The question is which biaxial strain in the (0001) plane brings the minimum optical phonon frequency of TaB2 (P6/mmm) to 404 cm⁻¹, within 1 cm⁻¹. Calculations with PBEsol in VASP answer it. The available settings are -0.75, 0, +0.75 and +1.5 %. No others can be run.

The first run, at +1.5 %, gives 398 cm⁻¹. The first setting lay at the edge of the range. The resulting value was too low. The search could only continue in one direction. It continued with 0 %. The value there is 411 cm⁻¹. The linear estimate from the last two runs is about +0.81 %. The closest setting on offer is +0.75 %. The result is 404 cm⁻¹. This matches the target within the tolerance. The search ends here.

All runs appear below in the order in which they were made.

| strain (%) | min. optical phonon at Γ (cm⁻¹) |
|---|---|
| 1.5 | 398 |
| 0 | 411 |
| 0.75 | 404 |